I have 14 sheets that contain selenium to choose from, and I want one with a minimum direct gap of 1.059 eV within 0.070 eV. I compute the minimum direct gap for one candidate at a time, with PBE+D3(BJ) in GPAW. The table below gives the mean nearest-neighbour distance of each candidate, as known from earlier calculations.

```
candidate,form,mean nearest-neighbour distance (Å)
Ga3SeS2,single layer,2.382
Ga8Se7S,single layer,2.446
Bi2Te2Se,"parallel, Te over Bi",3.048
ScSb3Te4Se2,2 layers,2.832
W2MoSe2S4,single layer,2.432
SbAsTe2Se,3 layers,2.878
Ga5InSe4S2,single layer,2.433
GeAsSe,2 layers,2.412
SbAsTeSe2,3 layers,2.775
GaSbSe2S,"turned 180°, Se over S",2.625
Bi2TeSe2,"turned 180°, Se over Se",2.939
WTeSe,"parallel, Te over a hollow",2.603
AlAuSe2,2 layers,2.447
Ga3Se2S,single layer,2.428
```

I used a trend from earlier results for sheets that contain selenium. Those with a larger mean nearest-neighbour distance mostly have a smaller minimum direct gap.

Starting with W2MoSe2S4, I get 1.734 eV for the minimum direct gap. Above target, so the next candidate is WTeSe, with a larger mean nearest-neighbour distance of 2.603 Å. It gives 1.019 eV. This crystal meets the target of 1.059 eV, and I stopped the search here.